### Searching crystals of space group I4/m for a wanted band gap

The question is which of 14 crystals of space group I4/m has a band gap of 6.26 eV, within 0.20 eV. The band gap is calculated for one candidate at a time with HSE06@PBE in GPAW 26.7.0. Before these calculations, all structures were relaxed with PBEsol.

The following table gives the known mean atomic mass for every candidate.

| candidate | mean atomic mass (u) |
|---|---|
| HfGe2SnO6 | 53.85 |
| Zr4HfO10 | 46.89 |
| Ba2WPbO6 | 76.17 |
| La2ReO5 | 68.00 |
| Sr2ZrSnO6 | 48.12 |
| Ca2TaGaO6 | 42.68 |
| Ba2ZrPbO6 | 66.91 |
| Ba2CaTeO6 | 53.83 |
| Mg4ZnO5 | 24.26 |
| Sr2TaInO6 | 56.70 |
| HfSnPb2O6 | 80.76 |
| Sr2TaGaO6 | 52.19 |
| Ba2CaWS6 | 69.09 |
| SnS2 | 60.94 |

Earlier results for crystals of space group I4/m show that those with a higher mean atomic mass mostly have a smaller band gap. This guides the choice of the next candidate.

1. The first candidate is La2ReO5, and its band gap comes out as 2.26 eV.
2. Too low, so I pick Ca2TaGaO6, whose mean atomic mass is lower at 42.68 u. Its result is 6.19 eV.

The search is complete after two runs, since this crystal is the one that was looked for.